The question is this. At which pressure does the lattice parameter a of BiSbTe3 (R3m) reach 4.2553 Å, within 0.0100 Å? Calculations with PET-MAD-S 1.6 in UPET will answer it. Runs are possible at 0, 2, 4 and 6 GPa, and at no other setting.

At 0 GPa, the starting point, the value is 4.4543 Å.

The current value is too high. We recall that pressure usually shortens the lattice parameters. This points to 4 GPa as the next setting, and the calculation gives 4.3297 Å.

The last two runs define a straight line. It meets the target at roughly 6.4 GPa. The closest setting available is 6 GPa, with a result of 4.2496 Å.

This is within the tolerance. No further run is needed.

The following table summarises the runs. The order is that in which they were carried out.

```
pressure (GPa)   a (Å)
0               4.4543
4               4.3297
6               4.2496
```